Among 11 crystals that contain indium, a crystal with a density of 5.203 g/cm³, within 0.300 g/cm³, was sought. The density was calculated for one candidate at a time with PBEsol in VASP 6.6.1. Each candidate is listed below with its mean atomic mass, which was available before the search.

```json
[
  {"candidate": "MgZn4In3Pt4", "structure": "Pmm2", "mean atomic mass (u)": 118},
  {"candidate": "InNi3", "structure": "Cu3Au type", "mean atomic mass (u)": 73},
  {"candidate": "BaIn2P2", "structure": "P6_3/mmc", "mean atomic mass (u)": 86},
  {"candidate": "InCuAg2", "structure": "I-4m2", "mean atomic mass (u)": 99},
  {"candidate": "AlGaIn2AsP3", "structure": "Cm", "mean atomic mass (u)": 62},
  {"candidate": "InCu4Au", "structure": "F-43m", "mean atomic mass (u)": 94},
  {"candidate": "GaIn4BSb6", "structure": "Cm", "mean atomic mass (u)": 106},
  {"candidate": "Na3InF6", "structure": "P2_1/c", "mean atomic mass (u)": 30},
  {"candidate": "NbInO4", "structure": "C2/m", "mean atomic mass (u)": 45},
  {"candidate": "InN", "structure": "wurtzite", "mean atomic mass (u)": 64},
  {"candidate": "In3AgSbAsSe2", "structure": "Pmm2", "mean atomic mass (u)": 101}
]
```

For crystals that contain indium, earlier results indicate that the density tends to be higher when the mean atomic mass is higher. This was used to select the next candidate.

Starting with In3AgSbAsSe2, the density comes out as 5.707 g/cm³. To lower the result, a candidate with a lower mean atomic mass was selected: InCu4Au, with 94 u. It gives 11.326 g/cm³. InCu4Au moved the result away from the target. The mean atomic mass thus does not fully govern the outcome, and the search was continued. Since the value exceeds the target, Na3InF6 was taken next because of its lower mean atomic mass of 30 u. The result is 3.644 g/cm³. Connecting the last two results by a straight line gives a mean atomic mass of about 43 u for the target. The next candidate, NbInO4 (45 u), gives 5.280 g/cm³. For NbInO4, the calculated value of 5.280 g/cm³ meets the target, and the search ends after four runs.